Reaching a target density in Sc4AlGeC2 (P-6m2) by varying the strain along [0001] under uniaxial stress

Goal: a density of 3.591 g/cm³ for Sc4AlGeC2 (P-6m2), within 0.008 g/cm³, by choosing the strain along [0001] under uniaxial stress. Method: PET-OMat-S, run in UPET 0.3.1. Runs are available only at -3, -1.5, 0, +1.5 and +3 %.

The starting point is 0 %. There the value is 3.632 g/cm³.

So far the value is too high. We know that stretching a crystal usually lowers its density. The search therefore moves to +1.5 %. The result is 3.592 g/cm³. The result is close enough to 3.591 g/cm³. The search is complete after two runs.